The aim is to find the share of Si replaced by Ge at which the mean nearest-neighbour distance of SiO2 (P6_3/mmc) reaches 1.720 Å, to within 0.006 Å. Calculations with LDA in SIESTA are used for this. Runs can be performed only at 0, 25, 50, 75 and 100 %.

The search starts at 25 %, which gives 1.613 Å. This is too low, and one run does not show which way to move, so a second run is made at 75 %. It gives 1.672 Å. That moved towards the target but fell short. Going further, to 100 %, gives 1.723 Å. That meets the target of 1.720 Å within the tolerance, and the search stops after three runs. Between the runs, exactly 1.720 Å corresponds to about 98.5 % by interpolation.